Finding the pressure that gives GaInN2 (P4/mmm) a chosen lattice parameter a

The question here is which pressure brings the lattice parameter a of GaInN2 (P4/mmm) to 3.166 Å, with a tolerance of 0.005 Å. The runs were done with TPSS in VASP 6.6.1. Runs are possible only at the following settings: 0, 5, 10 and 20 GPa.

We start at 0 GPa and obtain 3.190 Å. Our value is too high. It is known that pressure usually shortens the lattice parameters. Following that, we try 10 GPa and obtain 3.139 Å. A straight line through the two latest results hits the target at about 4.7 GPa. The closest setting is 5 GPa, with a result of 3.163 Å. That is close enough to the target of 3.166 Å, and the search stops.